# Tuning the mean nearest-neighbour distance of InN (zinc blende) by share of N replaced by As

For InN (zinc blende), we need the share of N replaced by As at which its mean nearest-neighbour distance comes to 2.263 Å within 0.020 Å. We find it with PET-OMAD-S runs in UPET 0.3.1. Runs can only be done at 0, 25, 50, 75 and 100 %.

First, at 75 %: 2.386 Å. This lies above the target. A second run at 100 % sets the direction and gives 2.638 Å. That step went the wrong way, so the next run is at 50 %, on the other side. It gives 2.325 Å. Still short of the target, though in the right direction, we continue to 25 % and get 2.252 Å. That is close enough to the target of 2.263 Å, and the search stops here. Exactly 2.263 Å should lie near 28.8 %, by interpolation between the runs.